Our goal was a minimum direct gap of 1.16 eV, within 0.02 eV, for W3MoS8 (P-6m2). The question was which biaxial strain in the (0001) plane gave this, and we found out by calculation with GFN1-xTB in tblite 0.8.0. We could only run calculations at -2.25, -1.5, -0.75 and 0 %, so we limited the search to these settings.

As a starting point we chose 0 %. The result was 1.08 eV. We had started at one end of the range, and the result there was already too low. Because no setting lay further out on that side, the search could only continue in the other direction. The next run used −0.75 % and returned 1.17 eV. Since this was close enough to the target of 1.16 eV, no further runs were needed.